We look for a crystal with a mean nearest-neighbour distance of 2.6594 Å within 0.0300 Å among 10 crystals that contain aluminium. Each candidate gets its own PBEsol calculation in VASP.

For each candidate, the mean atomic mass is already known:

| candidate | mean atomic mass (u) |
|---|---|
| Al6Sb5As (P-62m) | 70.47 |
| Ti2Al8NiCu (P4/mmm) | 36.15 |
| Al8Co3Ru5 (Pmmm) | 56.13 |
| Sc2AlBN4 (R3m) | 22.97 |
| TaNbAl2O8 (C2) | 37.98 |
| AlAgW2O8 (P2/c) | 52.54 |
| Al2Ga5Sb4P3 (R3m) | 70.18 |
| TiAlGa2O6 (R3) | 31.03 |
| YAl2GaN4 (P2/m) | 33.58 |
| Al4Ga4SbP7 (Pm) | 45.34 |

We let earlier results guide the choice: for crystals that contain aluminium, the mean nearest-neighbour distance is mostly larger where the mean atomic mass is higher.

First we compute Al4Ga4SbP7 and find a mean nearest-neighbour distance of 2.3732 Å. That is too low, so we take a crystal with a higher mean atomic mass: Al2Ga5Sb4P3, with 70.18 u. It gives 2.4751 Å. We need a higher mean atomic mass and take Al6Sb5As, with 70.47 u. It returns 2.7228 Å. After three runs, the search stops short of the target of 2.6594 Å. Together, the rule and the results place the mean atomic mass between 70.18 u and 70.47 u, but no untried candidate lies in that interval. Al6Sb5As comes closest, at 2.7228 Å.